Our aim was to tune the biaxial strain in the (010) plane until the strain normal to the plane of Al3Ga3AsN5 (Cm) came within 0.200 % of −1.706 %. All runs were done in VASP with PBE. The runs were limited to -2, -1, +1 and +2 %, so no other settings were available to us.

The run at −2 % comes out at 1.579 %. So far the value is too high. We know that a crystal that is stretched in a plane usually gets thinner across it, so the next step was +1 %, which gave −0.862 %. From a straight line through the last two runs we expect the target at about +2.0 %. The nearest setting is +2 %, giving −1.625 %. This meets the target of −1.706 % within the tolerance, which ends the search.